Setting the volume per atom of Ti3Ta5C4 (P3m1) by varying the biaxial strain in the (0001) plane

The task is to find the biaxial strain in the (0001) plane at which Ti3Ta5C4 (P3m1) has a volume per atom of 13.26 Å³, to within 0.03 Å³. Each run uses PET-OMat-S in UPET. Runs can only be done at -3, -2, -1 and 0 %. Nothing in between is available.

We start at 0 % and obtain 13.51 Å³. So far the result is too high. It is known that stretching a crystal usually gives it more volume. This points to −1 % as the next setting, and it gives 13.33 Å³.

Not far enough yet, so the search moves on to −2 %, which gives 13.16 Å³. The target lies between the results for −2 % and −1 %, two neighbouring settings, but neither result is within the tolerance. The closest is −1 %, with 13.33 Å³. A straight line between the two results reaches 13.26 Å³ at about −1.4 %.